Target: a band gap of 3.9 eV, within 0.2 eV. Candidates: 8 crystals that contain chlorine. Each is calculated with WC in Elk 10.4.9, one at a time. All structures had first been relaxed using PBEsol. The mean atomic mass of each candidate is already known. It is listed below.

| candidate | mean atomic mass (u) |
|---|---|
| LaYCl6 (P-6) | 55.06 |
| Rb2CdI2Cl2 (I4/mmm) | 86.86 |
| Na4Cl3F (Pm-3m) | 27.16 |
| Na4ClF3 (Pm-3m) | 23.05 |
| K3BrCl2 (P-3m1) | 44.68 |
| AgCl (rock salt) | 71.66 |
| LaCl3 (P6_3/m) | 61.31 |
| Ba2NCl (R-3m) | 81.03 |

For crystals that contain chlorine, a higher mean atomic mass mostly goes with a smaller band gap. The choice of candidate follows this.

Ba2NCl is calculated first. The band gap is 0.9 eV.

This is too low. A crystal with a lower mean atomic mass is next: K3BrCl2, with 44.68 u. It gives 4.6 eV.

Linear estimate: a mean atomic mass of about 51.56 u. Nearest candidate left: LaYCl6, with 55.06 u. Result: 4.0 eV.

With 4.0 eV, LaYCl6 meets the target of 3.9 eV. This took three runs.